The aim is to identify which of 11 crystals that contain phosphorus has a band gap of 0.413 eV, to within 0.070 eV. The band gap is calculated with r2SCAN+D3(BJ) in VASP 6.6.1, one candidate at a time. Prior to these calculations, the crystal structures were relaxed with PBEsol. Values of the mean atomic mass, available beforehand for every candidate, are collected in the table below.

| candidate | structure | mean atomic mass (u) |
|---|---|---|
| In2SbP | R3m | 95.59 |
| ZnHg5BiAsP2 | Amm2 | 141.42 |
| Al3SbAsP | P3m1 | 51.43 |
| Al3Sb2P | I-4m2 | 59.24 |
| Mg4PNCl2 | I-4m2 | 26.64 |
| AlGa3In4As4P4 | P1 | 69.94 |
| Al5As3P2 | R3m | 42.16 |
| K4ZnP2 | R-3m | 40.53 |
| Al2In2Bi2AsP | Cmm2 | 100.93 |
| AlInAsP | P3m1 | 61.92 |
| Mg6SbAs2P | Fmm2 | 44.84 |

Among crystals that contain phosphorus, a higher mean atomic mass has generally been found to accompany a smaller band gap in earlier results. The selection of candidates is guided accordingly.

The first candidate is K4ZnP2, with a band gap of 1.390 eV.

This value is too high, so a crystal with a higher mean atomic mass is considered next: In2SbP, whose mean atomic mass is 95.59 u. It gives 0.000 eV.

Linear estimation from the two latest results indicates a mean atomic mass of about 79.23 u. Of those remaining, AlGa3In4As4P4 (69.94 u) is the nearest, and it gives 1.039 eV.

Judging from the results and the rule that guided the search, the wanted crystal should have a mean atomic mass between 69.94 u and 95.59 u. Since no untried candidate falls in this range, the search stops at this point. In all, three runs were made. The closest was In2SbP, at 0.000 eV, compared with a target of 0.413 eV.